The task is to find, among 9 crystals of space group I-4, a crystal whose maximum atomic spin moment is 4.24 μB, allowing a deviation of 0.10 μB. We calculate the candidates one after another with PBEsol in the unnamed code. For each candidate, the mean nearest-neighbour distance is known from earlier calculations and is shown below.

```
candidate	mean nearest-neighbour distance (Å)
MnAlCdAgO4	1.9287
Cu4SiGeO8	1.7709
MnCuAgSiTe4	2.5784
MnGaCu2Te4	2.5573
SrCaZrRuO6	2.0877
Hf2NbVO8	1.9419
VGaCu2Se4	2.3911
MnGaInTe4	2.6696
Zr2NbVO8	1.9401
```

To choose among the candidates, we can draw on earlier results for crystals of space group I-4. In these, crystals with a larger mean nearest-neighbour distance mostly have a larger maximum atomic spin moment.

1. To begin with, we calculate MnAlCdAgO4 and find a maximum atomic spin moment of 3.96 μB.
2. The result lies below the target. We therefore turn to Hf2NbVO8, which has a larger mean nearest-neighbour distance of 1.9419 Å, and obtain 1.36 μB.
3. The value for Hf2NbVO8 lies further from the target than before, so the mean nearest-neighbour distance cannot be the only consideration. We nevertheless continue with the search. Since the value is too low, the next candidate should have a larger mean nearest-neighbour distance. We take MnCuAgSiTe4 (2.5784 Å) and find 4.20 μB.

This crystal meets the target within the tolerance, which concludes the search.